Which of these 9 films with (110) faces that contain oxygen has a band gap of 3.70 eV, within 0.09 eV? We find out by calculating band gap for one candidate after another with PBE in VASP.

Earlier calculations give us the mean nearest-neighbour distance for each candidate, listed here:

| candidate | crystal structure | film | mean nearest-neighbour distance (Å) |
|---|---|---|---|
| SiGeO4(110) | I4_1md | 6.5 Å | 1.78 |
| MgCO3(110) | Pnma | 7.0 Å | 1.43 |
| ZnO(110) | zinc blende | 11.5 Å | 1.96 |
| Al2O3(110) | C2/m | 11.4 Å | 1.77 |
| HfSnO4(110) | C2/m | 11.3 Å | 2.03 |
| AgBiO2(110) | Pmc2_1 | 10.6 Å | 2.18 |
| GdO(110) | zinc blende | 7.6 Å | 2.22 |
| HfTiO4(110) | I4_1/amd | 9.6 Å | 1.87 |
| Si7S12O2(110) | – | 14 Å, O at the surface | 2.03 |

In films with (110) faces that contain oxygen, the trend from earlier results is that the band gap is mostly smaller where the mean nearest-neighbour distance is larger. We'll let that guide the choice.

Our first calculation is for SiGeO4(110), and it gives 2.83 eV.

Too low. Next is MgCO3(110), whose mean nearest-neighbour distance is smaller at 1.43 Å, and it gives 3.75 eV.

This one meets the target of 3.70 eV within the tolerance, which makes it the crystal we were after.